The strain along [100] under uniaxial stress at which the volume per atom of WSO (Cmmm) reaches 14.253 Å³ within 0.010 Å³ is sought. It is determined by PBEsol calculations with GPAW 26.7.0. Results can be obtained at -1, 0, +1 and +2 % and at no intermediate or additional settings.

Starting at 0 %, the result is 14.089 Å³.

It is known that stretching a crystal usually gives it more volume. With the current value too low, +2 % was therefore chosen next, and 14.251 Å³ was obtained.

With this, 14.253 Å³ is matched within the tolerance after two runs, and the search is closed.